Search over shear strain between [110] and [001] for a prescribed mean nearest-neighbour distance of Ga2Pt (antifluorite)

The aim is to find the shear strain between [110] and [001] at which the mean nearest-neighbour distance of Ga2Pt (antifluorite) reaches 2.5638 Å, within 0.0006 Å. This is determined by calculations with PBEsol in GPAW 26.7.0. Runs can be carried out at 0, +1.12, +2.25 and +3.38 % only.

The search begins at 0 %, where the result is 2.5678 Å.

With the first run placed at the limit of the range and its value above the target, the choice of direction is fixed. The workflow proceeds to +2.25 %, for which the result is 2.5603 Å.

A linear estimate based on the last two results places the target near +1.2 %. The run is made at the closest available setting, +1.12 %, and yields 2.5640 Å.

This value agrees with the target of 2.5638 Å within the tolerance, so no further run is required.